Biaxial strain in its plane and the electron affinity of Bi2S3 (single layer)

Problem: determine the biaxial strain in its plane that gives Bi2S3 (single layer) an electron affinity of 5.521 eV ± 0.020 eV. Method: HSE06@PBE, as run in GPAW. The structures used here come from an earlier relaxation with PBEsol. The setting can take only the values 0, +1.2, +2.4 and +3.6 %, and each run uses one of these.

The first run, at 0 %, gives 5.063 eV. Since the first run sat at the end of the available range and fell short of the target, the remaining candidates all lie on one side. +2.4 % is taken next and yields 5.384 eV. From a linear estimate based on the last two runs, the target should be reached at roughly +3.4 %. The nearest available setting is +3.6 %, so the next run is made there. It gives 5.526 eV. This meets the target of 5.521 eV within the tolerance. The search is complete.